We look for the thickness of a film with (11-20) faces that brings the density of states near the Fermi level of NbMoN2 (P-6m2) to 0.412 states/eV per atom, within 0.010 states/eV per atom, using PBE calculations in SIESTA. Structures had been relaxed with PBEsol before these calculations. Runs are possible only at the following settings: 4.3, 5.8, 7.2 and 8.7 Å.

A first run at 7.2 Å yields 0.493 states/eV per atom. Too high. With one run the direction is unknown, so a second run is made at 8.7 Å. It gives 0.410 states/eV per atom. This matches the target of 0.412 states/eV per atom within the tolerance, so the search ends after two runs.